The biaxial strain in the (001) plane is sought at which Sc3InN4 (C2/m) has a mean nearest-neighbour distance of 2.185 Å within 0.001 Å. Each run is a PET-OMAD-S+D3(BJ) calculation in UPET. The choice of setting is restricted to -1.5, -1, -0.5 and 0 %.

At -1 %, the first result is 2.190 Å. So far the value is too high, and stretching a crystal usually moves its atoms apart. This points to -1.5 %, which gives 2.184 Å. The result is within the tolerance, so the search stops here, after two runs.